## Search over pressure for a prescribed volume per atom of Zn2GeSnO6 (R3)

This section describes a search for the pressure at which the calculated volume per atom of Zn2GeSnO6 (R3) equals 10.13 Å³ within 0.05 Å³. All runs used PBE as implemented in GPAW. Runs are available at 0, 4, 8, 12 and 16 GPa and at no other settings.

A calculation at 0 GPa gives a value of 11.06 Å³.

Given that pressure lowers the volume per atom, and that the value found so far is too high, the search continues at 8 GPa. The result there is 10.54 Å³.

From the last two runs, a linear estimate puts the target at approximately 14.3 GPa. At 16 GPa, the closest available setting, the value is 10.14 Å³.

This meets the target within the tolerance, and the search is therefore complete.